**Data for Si (diamond): volume per atom against pressure**

Sought: the pressure that gives Si (diamond) a volume per atom of 20.012 Å³, within 0.040 Å³. All runs were made with PBE in ABINIT. No settings other than 0, 1, 2 and 4 GPa were considered in the calculations.

First, a run at 0 GPa is performed, giving 20.450 Å³. The next run used 1 GPa, which gave 20.227 Å³. This setting was chosen on the side indicated by physics, since pressure lowers the volume per atom and the preceding value was too high. A straight line through the last two runs reaches the target at about 2.0 GPa. The nearest available setting is 2 GPa, which gives 20.015 Å³. This value lies within the tolerance, so the search was concluded after three runs.